The aim is to find the biaxial strain in the (0001) plane at which the volume per atom of MnGeO3 (R-3) reaches 10.855 Å³, to within 0.009 Å³. This is answered with SevenNet-0 calculations in SevenNet 0.13.0. The available runs are restricted to -1.5, -1, -0.5 and 0 %.

At 0 %, the starting point, the result is 10.919 Å³.

It is known that stretching a crystal usually gives it more volume. With the present value too high, the search therefore moves to -0.5 %, which returns 10.858 Å³. The target is reached to within tolerance, and the search ends.